**Search over biaxial strain in the (0001) plane for a target density in AlCu2Ag2 (R3m)**

The aim here is to find the biaxial strain in the (0001) plane at which AlCu2Ag2 (R3m) has a density of 8.684 g/cm³, within 0.020 g/cm³. The density was calculated with PET-OMAD-S in UPET. The setting can take only the values -1.6, -0.8, 0, +0.8 and +1.6 %, and no other values were available for the calculations.

A first run at -0.8 % gives 8.593 g/cm³. Our value is too low. We know that stretching a crystal usually lowers its density, so the next setting to try is -1.6 %, and it yields 8.678 g/cm³. With this, the target of 8.684 g/cm³ is met within the tolerance, and the search is finished after two runs.